We wanted to find the biaxial strain in the (001) plane at which the maximum zone-centre phonon frequency without LO shift of MoSiC (I4mm) came to 454.89 cm⁻¹, within 3.00 cm⁻¹, and answered this with PBEsol calculations in the unnamed code. Calculations were limited to the settings -1.6, -0.8, 0, +0.8 and +1.6 %.

Starting at 0 %, we found 467.32 cm⁻¹. As the first value was too high and its trend unknown, a second run was made at -1.6 %, which gave 496.82 cm⁻¹. The linear estimate from the last two runs was about +0.67 %. The closest setting available was +0.8 %, and it gave 456.77 cm⁻¹. The value was within the tolerance of the target, which ended the search.